Calculations with MACE-MPA-0 in MACE 0.3.16 were used to find the strain along [010] under uniaxial stress at which the volume per atom of TiNiSi (Pnma) is 13.328 Å³, within 0.010 Å³. The setting can only take the values -3, -1.5, 0, +1.5 and +3 %.

The initial calculation at 0 % gives 13.271 Å³.

The last value is too low, and stretching a crystal usually gives it more volume. The next setting is therefore +3 %, with a result of 13.370 Å³.

The last two runs, joined by a straight line, reach the target at roughly +1.7 %. At +1.5 %, the nearest possible setting, the result is 13.322 Å³.

That is within the tolerance of the target, so the search stops here after three runs.